The target is a Young's modulus of 254.8 GPa, with a tolerance of 3.0 GPa. We compute candidates from 11 crystals that contain oxygen one after the other, using SevenNet-0 in SevenNet 0.13.0.

The table below lists the volume per atom of each candidate from earlier calculations.

```
candidate  structure  volume per atom (Å³)
ReMoO6          P4mm                14.181
HfTi2VO8          Cm                12.891
SiGeSn2O8         C2                17.652
La2LuScO6         Pm                14.750
Zr3HfO8         R-3m                11.254
Y2ScBiO6          R3                14.698
YAlO3            R32                11.699
NbRuO4          Cmmm                11.591
Ba2NbSnO6     P4/mmm                14.790
TiIn3O6           R3                12.765
TaNbO4          Cmmm                12.139
```

Among crystals that contain oxygen, a larger volume per atom has mostly gone together with a lower Young's modulus in earlier results, and the search makes use of this.

For TiIn3O6, the first candidate, we obtain a Young's modulus of 119.0 GPa.

To raise the result, we pick Zr3HfO8, whose volume per atom is smaller at 11.254 Å³. The calculation gives 252.9 GPa.

This crystal matches the target of 254.8 GPa, and the search stops after two runs.